Using PBEsol in the unnamed plane-wave code, candidates from 13 crystals that contain copper are calculated in turn to find an isotopically pure lattice thermal conductivity at 300 K of 2.8 W/(m K), within 0.6 W/(m K).

Known mean atomic mass of each candidate:

| candidate | mean atomic mass (u) |
|---|---|
| Zn2InCuS4 (I-42m) | 55 |
| CuPSe (Pnma) | 58 |
| ZnCu2SiS4 (I-4) | 44 |
| Cu2AgSbSe4 (I-42m) | 84 |
| Zn2AlCuS4 (I-42m) | 44 |
| CuInS2 (R3m) | 61 |
| Cu2AgAsSe4 (I-42m) | 78 |
| Cu2ZnSnS4 (P-42m) | 55 |
| Zn2GaCuS4 (I-42m) | 49 |
| Cu2HgSnS4 (I-42m) | 72 |
| Cu2SnS3 (Imm2) | 57 |
| CdCu2GeTe4 (I-42m) | 103 |
| CuPS (Pnma) | 42 |

For crystals that contain copper, earlier calculations found a lower isotopically pure lattice thermal conductivity at 300 K mostly where the mean atomic mass is higher. The next candidate is picked on that basis.

The first candidate is ZnCu2SiS4. Its isotopically pure lattice thermal conductivity at 300 K comes out as 8.6 W/(m K).

That is too high, so the next candidate should have a higher mean atomic mass: CuPSe, with 58 u, which gives 6.8 W/(m K).

A straight line through the last two results puts the target at a mean atomic mass of about 89 u. Of those left, Cu2AgSbSe4 comes nearest (84 u) and gives 1.6 W/(m K).

Following a straight line through the last two results, a mean atomic mass of about 78 u should fit. Cu2AgAsSe4, with 78 u, is the nearest remaining and gives 1.4 W/(m K).

Cu2AgAsSe4 breaks the rule of thumb: its result lies further from the target. The mean atomic mass does not settle everything, and the search continues. Since the value is too low, Cu2HgSnS4 is tried next for its lower mean atomic mass of 72 u. It gives 2.6 W/(m K).

This is the crystal sought, and the search ends.